Our question is this: which biaxial strain in the (0001) plane brings the in-plane stress of SiC (P6_3mc) to 7.644 GPa, to within 2.000 GPa? To find out, we run calculations with PBE in VASP 6.6.1. One practical point before we go on: calculations can be done only at -3, -1.5, +1.5 and +3 %.

At -3 %, the first calculation gives -19.758 GPa.

The value so far is too low. Since more stretching needs more tensile stress, the next run uses -1.5 %, and it gives -9.289 GPa.

With a straight line through the two latest results, we expect the target near +0.9 %. The nearest setting we have is +1.5 %, and there we get 8.173 GPa.

This result is within the tolerance, and we are done after three runs.